## Finding a target minimum direct gap among crystals of three elements

Among 10 crystals of three elements, I searched for one with a minimum direct gap within 0.20 eV of 1.41 eV, calculating the candidates one at a time with PBEsol in VASP. The following table shows, for every candidate, the formation energy known from earlier calculations.

```
candidate	structure	formation energy (eV/atom)
Si3CO8	Fmm2	-2.32
CdGeO3	R-3	-1.55
Al4Sb3As	I-42m	-0.18
HfSi2O6	C2	-3.03
Cd3TeSe2	Imm2	-0.49
Ta2CdO6	C2/m	-2.53
MgZn3O4	R-3m	-1.74
WSiO5	I4mm	-2.26
Mg3AsP	Pmm2	-0.55
WMoO6	Pmm2	-2.10
```

For crystals of three elements, earlier results indicate that a higher formation energy mostly goes with a smaller value of minimum direct gap, and I chose the candidates with this in mind. A first run for Al4Sb3As gives 0.98 eV. Too low, so I looked for a lower formation energy and took Cd3TeSe2 (-0.49 eV/atom). The result is 0.38 eV. The result for Cd3TeSe2 moved away from the target, against the rule of thumb, so the formation energy is not all that counts. I continue the search. Since the result is too low, the next candidate has a lower formation energy. I chose Mg3AsP (-0.55 eV/atom), which gives 1.19 eV. The result lies below the target, so the next candidate was MgZn3O4, with a lower formation energy of -1.74 eV/atom. Its result is 1.55 eV. So this is the crystal that the search was meant to find, reached after four runs.